The search covers 11 crystals of three elements, looking for a mean nearest-neighbour distance of 2.7008 Å give or take 0.0400 Å. Each candidate is calculated in turn, with LDA in CP2K.

Known in advance for every candidate is its mean atomic mass, given here.

| candidate | structure | mean atomic mass (u) |
|---|---|---|
| SnPb3Te4 | Pm-3m | 156 |
| Co4Si3Ge | R3 | 49 |
| Sb4Te3S3 | C2/m | 97 |
| Sc4InN5 | Immm | 36 |
| ZnSnO2 | P4/nmm | 54 |
| TiSi2C3 | P3m1 | 23 |
| CdPbTe2 | R-3m | 144 |
| YInN2 | R-3m | 58 |
| Si2GeSn | Pmm2 | 62 |
| Mg3ZnS4 | Cm | 33 |
| GaAgSe2 | I-42d | 84 |

For crystals of three elements, earlier results link a higher mean atomic mass with a larger mean nearest-neighbour distance in most cases. That trend steers the choice of candidate. The search starts with Sc4InN5, whose mean nearest-neighbour distance comes out at 2.2006 Å. The result falls short. Choosing a higher mean atomic mass leads to Sb4Te3S3 (97 u), which gives 2.7625 Å. A straight line through the two latest results meets the target at a mean atomic mass of about 90 u. GaAgSe2 (84 u) is the nearest still untried, and it gives 2.4536 Å. The search has come to an end with no match for 2.7008 Å. Judging by the results and the rule behind the search, the mean atomic mass ought to be between 84 u and 97 u. None of the untried candidates sits in that band. Of those tried, Sb4Te3S3 was nearest, with 2.7625 Å.